Target: an effective electron mass of 1.58 mₑ, within 0.03 mₑ, among 14 crystals that contain aluminium. Each candidate is calculated in turn with LDA in CP2K. Relaxation of the structures was done earlier, with PBE, a different method.

The candidates and their band gap, taken from earlier calculations:

| candidate | band gap (eV) |
|---|---|
| YAl4BN6 (P3m1) | 2.610 |
| Al3Ga3In2N8 (Cm) | 1.293 |
| Al4GaInN6 (Pm) | 2.081 |
| Al4SiGeS10 (Pmn2_1) | 1.723 |
| AlGa3In3BN8 (Cm) | 0.695 |
| Al5Ga2InN8 (P-42m) | 2.421 |
| AlInO3 (P6_3/mmc) | 1.988 |
| AlGaInN3 (Cm) | 1.247 |
| YAlN2 (P3m1) | 1.723 |
| AlGaInN3 (P3m1) | 0.744 |
| Al2Ga4As3P3 (Cm) | 0.948 |
| ScAl2InN4 (P3m1) | 1.638 |
| Sc8AlInN10 (P-1) | 0.409 |
| ScAl2BN4 (P3m1) | 2.261 |

Earlier results for crystals that contain aluminium show that those with a larger band gap mostly have a larger effective electron mass. This was used to guide the choice.

1. The first candidate is AlInO3, with an effective electron mass of 0.26 mₑ.
2. Too low. Next comes YAl4BN6, whose band gap is larger (2.610 eV). Result: 1.57 mₑ.

This crystal is the one sought, and the search ends.